The goal is a minimum direct gap of 0.74 eV, within 0.07 eV. We test 11 crystals that contain gallium one by one, using r2SCAN in VASP. The crystal structures were relaxed with PBEsol beforehand.

The mean atomic mass is known for every candidate. It is listed below.

| candidate | mean atomic mass (u) |
|---|---|
| Ga3In2As3P2 (Imm2) | 73 |
| Sc2GaIn2N5 (R3m) | 46 |
| Ga2InAs3 (P3m1) | 80 |
| Ga2BiN3 (Cm) | 65 |
| GaIn2N3 (Pm) | 57 |
| ScGaCu2O4 (P-3m1) | 38 |
| GaIn2AsP2 (I-4m2) | 73 |
| Sc6GaInN8 (C2/m) | 35 |
| LuGaO3 (Imm2) | 59 |
| Zn4Ga2O7 (P6_3/mmc) | 39 |
| ScGaIn2N4 (R-3m) | 50 |

The choice follows a trend from earlier results for crystals that contain gallium: where the mean atomic mass is higher, the minimum direct gap is mostly smaller.

1. We start with Sc2GaIn2N5. It gives 1.92 eV.
2. This is too high, so a crystal with a higher mean atomic mass is next: Ga2BiN3, with 65 u. It gives 0.97 eV.
3. Since the value is too high, we try Ga3In2As3P2. Its mean atomic mass of 73 u is higher. The result is 0.78 eV.

It meets the target within the tolerance. The search ends after three runs.